# Lu (hcp): basal-plane Drude plasma energy against strain along [0001] under uniaxial stress

At which strain along [0001] under uniaxial stress does the basal-plane Drude plasma energy of Lu (hcp) come to 3.50 eV? The answer is found by calculations with r2SCAN in the unnamed code. A deviation of up to 0.02 eV is accepted. The available settings are limited to -2, -1, 0, +1 and +2 %.

The search starts at 0 %. The result is 3.41 eV.

This value is too low. A single run does not show which direction raises it. A second run is therefore made at -2 %. It gives 3.57 eV.

Fitting a straight line to the last two runs gives an estimate of -1.1 %. The run is made at -1 %, the nearest available setting. The result is 3.49 eV.

This value lies within the tolerance. The search is complete after three runs.

Each run of the workflow has one row in the table below. The rows keep the order of the runs.

| strain (%) | basal-plane Drude plasma energy (eV) |
|---|---|
| 0 | 3.41 |
| -2 | 3.57 |
| -1 | 3.49 |